### A crystal with a target shear modulus among crystals of space group Cmmm

The question is which of 12 crystals of space group Cmmm has a shear modulus of 62.60 GPa, within 3.00 GPa. I calculated the shear modulus one candidate at a time with PET-OMat-S in UPET. Here is the volume per atom for each candidate, taken from earlier calculations:

```
candidate    volume per atom (Å³)
TaV3O8                      10.89
MgFeF4                      12.08
NbW                         17.08
LaNiCu4                     15.44
Al6Co2NiRu3                 12.74
AlNiCu2                     12.13
MnFe2Co3                    11.65
BiVO4                       13.33
Cs2Pb2BrCl5                 38.71
TiNbMo2                     16.46
Hf4TiCrN6                   11.05
ZrHf2VO8                    12.20
```

For crystals of space group Cmmm, earlier results show that those with a larger volume per atom mostly have a lower shear modulus, so I used that to guide the choice. I started with ZrHf2VO8, which gives 97.75 GPa. Since the value is too high, the next choice is NbW, whose volume per atom is larger at 17.08 Å³. The result is 61.54 GPa. NbW meets the target with 61.54 GPa, after two runs.